### Which of the crystals that contain germanium has the required maximum zone-centre phonon frequency without LO shift

In this exercise, the maximum zone-centre phonon frequency without LO shift of 11 crystals that contain germanium is calculated candidate by candidate with r2SCAN in VASP, until one is found at 507.27 cm⁻¹ within 20.00 cm⁻¹. We begin from the values of volume per atom found in earlier calculations, which are given for each candidate in the table.

| candidate | structure | volume per atom (Å³) |
|---|---|---|
| Co3IrSi3Ge | R3 | 11.7 |
| SiGe | Ama2 | 21.3 |
| SiGe | R-3m | 21.4 |
| GeTe | R3m | 27.9 |
| Si3Ge | Pmn2_1 | 20.7 |
| GePb2C | P-4m2 | 25.3 |
| GeSn2C | P-4m2 | 21.9 |
| Ca6GeO8 | Fm-3m | 14.0 |
| ZrGeO4 | Cmmm | 11.2 |
| Si4GeC3 | P-43m | 12.7 |
| Ge7Pb | Amm2 | 25.1 |

The choice is guided by a tendency seen in earlier results for crystals that contain germanium: a larger volume per atom mostly goes with a lower maximum zone-centre phonon frequency without LO shift.

For Ge7Pb, the first candidate, the maximum zone-centre phonon frequency without LO shift is found to be 267.34 cm⁻¹. As the result is too low, we proceed to Ca6GeO8, whose volume per atom of 14.0 Å³ is smaller. The calculation gives 532.27 cm⁻¹. Too high a value calls for a larger volume per atom. The next candidate is SiGe (Ama2), at 21.3 Å³, and it yields 477.46 cm⁻¹. Too low a value calls for a smaller volume per atom. The next candidate is Si3Ge, at 20.7 Å³, and it yields 502.74 cm⁻¹. This meets the requirement, and the search is complete after four runs.